### A search among films that contain oxygen for a given ionisation energy

Among 9 films that contain oxygen, one with an ionisation energy of 8.243 eV, within 0.200 eV, is sought. Calculations with r2SCAN in the unnamed code are run one candidate at a time. Earlier calculations give the mean nearest-neighbour distance of each candidate. The table lists these values.

| candidate | crystal structure | film | mean nearest-neighbour distance (Å) |
|---|---|---|---|
| CuScO2(11-20) | P6_3/mmc | 4.8 Å | 1.872 |
| CdO(10-10) | wurtzite | 12.6 Å | 2.145 |
| LaInCu2O4(010) | C2/m | 9.1 Å | 1.913 |
| Sc2O3(100) | C2/m | 16.9 Å | 2.038 |
| BaY2NiO5(100) | Immm | 3.7 Å | 2.168 |
| InCu3O2(0001) | R-3m | 6.5 Å | 1.911 |
| SnSiO4(100) | P-42_1m | 4.5 Å | 1.681 |
| Ga2O3(100) | Pbcn | 11.0 Å | 1.906 |
| SiO2(001) | P4_12_12 | 15.8 Å | 1.595 |

We choose candidates using a trend in earlier results for films that contain oxygen. In these, the ionisation energy is mostly lower when the mean nearest-neighbour distance is larger.

1. We start with InCu3O2(0001), which gives 4.805 eV.
2. The value falls short of the target. SiO2(001), whose mean nearest-neighbour distance is smaller at 1.595 Å, is calculated next. It gives 8.343 eV.

The result is close enough to the target of 8.243 eV. This crystal is the answer, found after two runs.